### A crystal with a chosen band gap among crystals that contain nitrogen

The task is to find, among 11 crystals that contain nitrogen, a crystal whose band gap is 4.33 eV within 0.20 eV. Calculations with LDA in the unnamed plane-wave code treat one candidate after another. For each candidate, the volume per atom is already known from previous calculations:

| candidate | structure | volume per atom (Å³) |
|---|---|---|
| TaN | wurtzite | 12.5 |
| Si3N4 | P6_3/m | 10.3 |
| Cu3N | Pm-3m | 12.9 |
| GaN | P6_3/mmc | 10.9 |
| HfN | NiAs type | 11.2 |
| YAl7N8 | Cm | 11.0 |
| Hf3N2 | R-3m | 13.3 |
| AlN | P1 | 10.2 |
| TaN | P-62m | 11.0 |
| GaAl3N4 | Pm | 10.4 |
| MgPH6NO5 | Pmn2_1 | 8.0 |

Earlier results for crystals that contain nitrogen show that those with a larger volume per atom mostly have a smaller band gap. This guides the choice among the candidates.

Starting with TaN (P-62m), we obtain a band gap of 0.00 eV. The last value is too low. A smaller volume per atom points to MgPH6NO5, at 8.0 Å³, which gives 5.24 eV. Too high. The next candidate should have a larger volume per atom, so we take Si3N4 (10.3 Å³). Its result is 4.22 eV. With a value this close to the target of 4.33 eV, this crystal is the answer, found after three runs.